Problem: for BN (P-6m2), which pressure brings the density to 2.42 g/cm³ within 0.01 g/cm³? Each trial is a rev-vdW-DF2 calculation in VASP. We may compute the crystal at 0, 1.5, 3 and 6 GPa and at no other setting.

Start at 6 GPa: the result is 2.59 g/cm³. The value is too high. We know that pressure raises the density, so 1.5 GPa is the setting to try, and it yields 2.42 g/cm³. The result meets the target 2.42 g/cm³ within the tolerance, so no further run is needed.